We seek the thickness of a film with (010) faces at which SiGeO4 (P2_1/c) has a minimum direct gap of 2.624 eV, to within 0.020 eV. The minimum direct gap is calculated with PBEsol using SIESTA 5.4.2. All structures had been relaxed with PBE before these calculations were made. Consider only 4.4, 6.6, 8.7 and 10.9 Å, since runs at any other setting are not possible here.

A first calculation at 4.4 Å gives 2.998 eV. At the outermost setting the value is too high. The remaining candidates all lie on one side, and the next is 6.6 Å. This run gives 2.732 eV. The last step went the right way but not far enough. The next run is at 10.9 Å, further on, and gives 2.575 eV. Between 6.6 Å and 10.9 Å the value passes the target, so the next setting is 8.7 Å. The result is 2.631 eV. This lies within the tolerance, and the search ends.